## The volume per atom of crystals of space group P6_3: a screening

We search 17 crystals of space group P6_3 for one whose volume per atom equals 19.96 Å³ within 0.30 Å³. Each candidate in turn gets a calculation with PBE in VASP. The following table shows the mean atomic mass, known in advance for every candidate.

| candidate | mean atomic mass (u) |
|---|---|
| Dy3GaFeS7 | 69.79 |
| Dy3GaCoSe7 | 97.41 |
| GaI3O9 | 45.72 |
| RbScSiO4 | 31.79 |
| RbAlSiO4 | 29.22 |
| Tb3CoGeSe7 | 96.76 |
| Sm3AlFeS7 | 63.19 |
| KLiSO4 | 20.30 |
| Sm3NiGeS7 | 67.24 |
| Sm3AlNiS7 | 63.43 |
| RbAlGeO4 | 35.58 |
| Dy3CrNiSe7 | 95.92 |
| Sm3AlCoS7 | 63.45 |
| Er3GaNiS7 | 71.22 |
| Er3CrBeS7 | 65.60 |
| Sm3GaNiS7 | 66.99 |
| Nd3GaNiSe7 | 92.83 |

The choice follows a trend from earlier results for crystals of space group P6_3: those with a higher mean atomic mass mostly have a larger volume per atom.

Starting with Dy3GaCoSe7, we find a volume per atom of 23.23 Å³.

A lower mean atomic mass should bring the value down, so we try Er3GaNiS7 (71.22 u) and find 20.01 Å³.

The crystal thus fulfils the condition, and the search ends after two runs.